Finding a crystal of chosen ionisation energy among films with (10-11) faces

The aim is to find, among 13 films with (10-11) faces, one with an ionisation energy of 6.1 eV, to within 0.1 eV. The ionisation energy is calculated with PBEsol in Quantum ESPRESSO, one candidate at a time.

Earlier calculations give the following band gap for each candidate.

| candidate | crystal structure | film | band gap (eV) |
|---|---|---|---|
| TeSe2(10-11) | – | 10 Å, Se at the surface | 0.21 |
| B6As(10-11) | R-3m | 9.7 Å | 0.17 |
| Ga2O3(10-11) | R-3c | 4.1 Å | 2.32 |
| TiO2(10-11) | P3_221 | 7.8 Å | 3.45 |
| Y2TeO6(10-11) | R-3 | 9.8 Å | 2.86 |
| ZrGe2O6(10-11) | – | 12 Å, O at the surface | 3.18 |
| TiZnO3(10-11) | R-3 | 8.4 Å | 2.76 |
| C(10-11) | R-3 | 13.4 Å, H-capped | 2.81 |
| NaNbO3(10-11) | R-3 | 17.7 Å | 3.87 |
| TeS2(10-11) | – | 10 Å, S at the surface | 0.31 |
| Li2ZrN2(10-11) | P-3m1 | 7.5 Å | 0.98 |
| Zr2Ge4SeO11(10-11) | – | 12 Å, Se at the surface | 2.26 |
| BaCd2Sb2(10-11) | P-3m1 | 7.3 Å | 0.62 |

In films with (10-11) faces, as earlier results show, a higher ionisation energy mostly accompanies a larger band gap. The search uses this as a guide.

The search starts with Ga2O3(10-11), which gives 7.1 eV. Too high, so the search moves to a smaller band gap and takes Li2ZrN2(10-11), with 0.98 eV. The result is 3.4 eV. Drawing a straight line through the last two points gives a band gap of roughly 1.96 eV. Nearest among the rest is Zr2Ge4SeO11(10-11) (2.26 eV), yielding 6.1 eV. The result is close enough to the target, and the search among crystals stops here.